The aim is to find the share of Sn replaced by Ti at which the volume per atom of SiSnS4 (P-4m2) reaches 22.538 Å³, within 0.050 Å³. Calculations with PET-MAD-S 1.6+D3(BJ) in UPET are used. Results can be obtained for 0, 25, 50, 75 and 100 %, but not for intermediate or other settings.

A first run at 25 % gives 23.054 Å³. This is too high, and one run does not show which way to go. A second run at 75 % gives 22.535 Å³. The result is within tolerance, which ends the search after two runs.